### Finding a crystal with a given mean nearest-neighbour distance among crystals that contain ruthenium

Calculations with MACE-MPA-0 in MACE were used to find, among 16 crystals that contain ruthenium, one whose mean nearest-neighbour distance is 1.95 Å, within 0.03 Å. One candidate was calculated at a time.

The candidates are listed below together with their mean atomic mass, known from before.

```
candidate        structure  mean atomic mass (u)
MnPdPtRu              Pmmm                   114
Zr3VRu3Si2           P-62m                    76
NbRu2PbO6           P4/mmm                    60
RuSnPb2O6             C2/m                    73
Cr4FeRu3N2          I4/mmm                    60
AlNiCuRu              P4mm                    63
Al4CoPtRu2          P4/mmm                    71
Ru2Mo2CN3             P3m1                    56
AlRu             NiAs type                    64
Pt3RuSi3Ge              R3                   105
Al6CuRu2              C2/m                    48
PdPtRu2Si4              Pm                    77
CoNi2Ru2Si10           R3m                    44
Ru2P          antifluorite                    78
Ir6Ru                 C2/m                   179
TiRuO4              I4_1md                    35
```

In the search, use was made of earlier results for crystals that contain ruthenium, which show that a larger mean nearest-neighbour distance is mostly found together with a higher mean atomic mass.

1. First, Ir6Ru was calculated, with a result of 2.71 Å.
2. Too high a result was obtained, and the next candidate, PdPtRu2Si4, was picked for its lower mean atomic mass of 77 u. Its result is 2.43 Å.
3. The result exceeded the target, and TiRuO4, whose mean atomic mass was 35 u, was chosen for its lower mean atomic mass. It gave 1.95 Å.

With this value the target of 1.95 Å is reached within the tolerance, and this crystal was taken as the answer after three runs.